## Setting the strain along [010] under uniaxial stress for a target transverse strain in ZrTiO4 (Cm)

We look for the strain along [010] under uniaxial stress that gives ZrTiO4 (Cm) a transverse strain of -0.195 %, within 0.040 %, using PBEsol calculations in VASP. The available runs cover -1.6, -0.8, +0.8 and +1.6 % and nothing in between.

Starting from -1.6 %, the calculation gives 0.445 %.

It is known that a crystal that is stretched in one direction usually shrinks across it. With the current value too high, the search moves to -0.8 % and obtains 0.223 %.

A straight line through the last two runs reaches the target at about +0.71 %. The nearest available setting is +0.8 %, which gives -0.215 %.

This lies close enough to the target to end the search.

For reference, the runs appear below in the sequence in which they were made.

```
strain (%)	transverse strain (%)
-1.6	0.445
-0.8	0.223
0.8	-0.215
```